**Control of mean nearest-neighbour distance in AlGa5As3P3 (Cm) by strain along [100] under uniaxial stress**

For AlGa5As3P3 (Cm), the strain along [100] under uniaxial stress is sought at which the mean nearest-neighbour distance equals 2.4061 Å to within 0.0008 Å. Each run uses PET-OMat-S in UPET 0.3.1. Calculations are available only at -2, -1, 0, +1 and +2 %.

The first run, at 0 %, gives 2.4095 Å. It is known that stretching a crystal usually moves its atoms apart. With the value so far too high, the search moves to -2 %, which yields 2.4024 Å. A straight line through the last two runs reaches the target at about -1.0 %. The nearest available setting is -1 %, which gives 2.4059 Å. The result lies within the tolerance, so the search stops here.